Pressure as a control on the mean nearest-neighbour distance of Ge2Sn2Se3S (Pm)

The question here concerns Ge2Sn2Se3S (Pm): for what pressure is its mean nearest-neighbour distance equal to 2.594 Å, within 0.001 Å? I address it with rev-vdW-DF2, as implemented in VASP. The available data are limited to the settings 0, 1.5, 3 and 4.5 GPa.

At 3 GPa, the starting point, the result is 2.602 Å. The value so far is too high. Since pressure usually brings the atoms closer together, I move to 4.5 GPa, which gives 2.594 Å. With this result inside the tolerance, no further runs are needed. The search took two runs.